## Searching crystals that contain zirconium for a target mean nearest-neighbour distance

Target: a mean nearest-neighbour distance of 2.2867 Å, within 0.0400 Å. The candidates are 13 crystals that contain zirconium. Their mean nearest-neighbour distance is calculated one by one with PBE in CP2K 2026.2. Each candidate's mean atomic mass is given in the following table.

| candidate | structure | mean atomic mass (u) |
|---|---|---|
| Zr3Hf2Ti3Si8 | Pmm2 | 62 |
| ZrCo5PtGe6 | Cmm2 | 78 |
| ZrNbB4 | Pmmm | 38 |
| ZrHfSiGe | Pmmm | 93 |
| Mg4ZrTiO8 | C2/m | 26 |
| ZrSiGe2 | Amm2 | 66 |
| Zr2Si3Ge | C2/m | 57 |
| Zr4Nb2C3N3 | Pm | 52 |
| MgZr3 | Cu3Au type | 74 |
| ZrTiO4 | P2_1 | 34 |
| Sr2ZrSi2O8 | P4bm | 35 |
| ZrAlIn2BO6 | R3m | 41 |
| Zr4HfN5 | C2/m | 61 |

Among crystals that contain zirconium, a higher mean atomic mass mostly goes with a larger mean nearest-neighbour distance. Earlier results show this. The choice of candidate follows from it.

1. A first calculation for ZrNbB4 gives 2.0276 Å.
2. The value falls short. A higher mean atomic mass should help. Zr4Nb2C3N3 has 52 u and gives 2.2727 Å.

The match is found. The search ends here, after two runs.